## Screening crystals of space group Pm for a chosen minimum direct gap

We seek a crystal among 9 crystals of space group Pm with a minimum direct gap of 0.989 eV, within 0.060 eV. The minimum direct gap is computed for one candidate at a time. The calculations use TPSS in VASP. A separate relaxation with PBEsol gave the crystal structures. The mean atomic mass is known for all candidates. The table gives it.

| candidate | mean atomic mass (u) |
|---|---|
| BaSrTi2O6 | 41.67 |
| Al3Ga2InSb6 | 88.81 |
| Si3Ge3N8 | 29.59 |
| Y2GaBN4 | 39.30 |
| Si2GeSnO8 | 31.29 |
| Al3Ga2InAs6 | 65.40 |
| Ta3SbO10 | 58.90 |
| Al3Ga2InP6 | 43.42 |
| Si2Ge3SnN8 | 36.06 |

Among crystals of space group Pm, a higher mean atomic mass mostly goes with a smaller minimum direct gap. Earlier results show this. We use it to pick the next candidate.

The search begins with BaSrTi2O6. It gives 2.361 eV.

The value is too high. We choose Al3Ga2InAs6, whose mean atomic mass is higher, at 65.40 u. It returns 1.161 eV.

Too high. The next candidate needs a higher mean atomic mass. We take Al3Ga2InSb6, at 88.81 u. The result is 0.793 eV.

Conclusion: the search finds no crystal. The target is 0.989 eV. By the results and the search rule, this requires a mean atomic mass between 65.40 u and 88.81 u. No untried candidate has a mean atomic mass in that range. Al3Ga2InAs6 came closest, with 1.161 eV.